Out of 11 crystals of space group P3m1 that contain nitrogen, which one has a density of states near the Fermi level of 0.43 states/eV per atom within 0.02 states/eV per atom? Candidates are calculated one at a time with RPBE in SIESTA 5.4.2 to answer this. From earlier calculations, the volume per atom of each candidate is already known:

| candidate | volume per atom (Å³) |
|---|---|
| Ga2PN | 16.864 |
| HfTiMoN3 | 10.729 |
| TiMoN | 12.518 |
| HfTiVN3 | 10.277 |
| GaIn2As2N | 24.108 |
| HfTiWN3 | 10.735 |
| HfTiRuN3 | 10.657 |
| Al3PN2 | 13.688 |
| TiWN | 12.473 |
| ZrHfCN | 12.669 |
| CdGeN2 | 14.768 |

Since earlier results for crystals of space group P3m1 that contain nitrogen show that a larger volume per atom mostly comes with a lower density of states near the Fermi level, that relation is used to decide which candidate to try.

First up is HfTiRuN3, with a result of 0.48 states/eV per atom. As the result lies above the target, the search continues with TiWN, where the volume per atom is larger at 12.473 Å³, and obtains 0.44 states/eV per atom. This is the one we were after, which ends the search after two runs.